We want to find the biaxial strain in the (100) plane at which SiSn3 (P-4m2) has a volume per atom of 31.372 Å³, within 0.090 Å³. The runs are done with PBE in GPAW. Keep in mind that calculations are available only at -4.5, -3, -1.5 and 0 %, so the answer has to be one of these settings.

The first run, at 0 %, gives 31.945 Å³.

So far the result is too high. Recall that stretching a crystal usually gives it more volume. Following that, we try -1.5 % next and obtain 31.314 Å³.

That is within the tolerance, which ends the search after two runs.

Interpolated between the runs we made, the setting for exactly 31.372 Å³ is about -1.36 %.